The search determines the strain along [001] under uniaxial stress at which the mean nearest-neighbour distance of ThCr2B6 (Immm) reaches 1.939 Å to within 0.001 Å, using r2SCAN calculations in VASP. The runs are restricted to -3, -2, -1 and 0 %.

The search starts at -1 %, with 1.948 Å. The result is too high, and because stretching a crystal usually moves its atoms apart, the correction points toward -3 %. The run there gives 1.929 Å. By a straight line through the two latest runs, the target lies at about -1.9 %, so -2 % is next, giving 1.939 Å. The target is reached at -2 %, with 1.939 Å, after three runs.